This page records a search among 9 crystals that contain oxygen for a density of 5.02 g/cm³ (tolerance 0.10 g/cm³). Each candidate was calculated individually with MACE-MPA-0 as implemented in MACE 0.3.16.

The following table gives the previously known mean atomic mass for every candidate.

| candidate | structure | mean atomic mass (u) |
|---|---|---|
| Na2CO3 | C2/m | 17.7 |
| ZrV3O8 | C2/m | 31.0 |
| BaCu3O4 | Cmmm | 49.0 |
| La2LuYO6 | Cm | 63.8 |
| Ga2CuAgO4 | P-6m2 | 46.9 |
| SrCaMn2O6 | P4/mmm | 33.4 |
| Sr2TiVO6 | P4/mmm | 37.0 |
| AlRuBi2O6 | P4/mmm | 64.2 |
| Mg3ZnO4 | P4/mmm | 25.3 |

Among crystals that contain oxygen, a higher mean atomic mass has in earlier results mostly gone together with a higher density, and the search makes use of this.

Starting with BaCu3O4, the result is 5.20 g/cm³. As the result exceeds the target, the search moves to a lower mean atomic mass. The next candidate, Ga2CuAgO4 (46.9 u), yields 6.48 g/cm³. Against the rule of thumb, Ga2CuAgO4 takes the result further from the target. This indicates that the mean atomic mass does not account for everything, and the search is continued. To lower the result, a candidate with a lower mean atomic mass is needed. SrCaMn2O6, at 33.4 u, gives 4.90 g/cm³. The last two results define a straight line. It reaches the target at a mean atomic mass of about 34.4 u. Among those left, Sr2TiVO6 is closest, at 37.0 u, and gives 5.06 g/cm³. Since the value is within the tolerance, this crystal is identified as the one sought, and no further candidates need to be examined.